**Finding the pressure at which MgGeO3 (R-3) reaches the wanted elastic constant C33**

Using PBEsol in VASP 6.6.1, I looked for the pressure that brings the elastic constant C33 of MgGeO3 (R-3) to 329.70 GPa, to within 3.00 GPa. I should say that runs are possible at 0, 4, 8 and 12 GPa and at nothing in between.

Starting at 0 GPa, the result was 291.72 GPa.

The first run was at one end of the available settings, and its result came out too low. That leaves only the settings on one side, so the next run used 4 GPa, which gives 311.41 GPa.

Going by a straight line through the last two points, the target should be reached near 7.7 GPa. The nearest available setting, 8 GPa, gave 329.01 GPa.

This result is close enough to 329.70 GPa, so no further runs are needed. The search took three runs in total.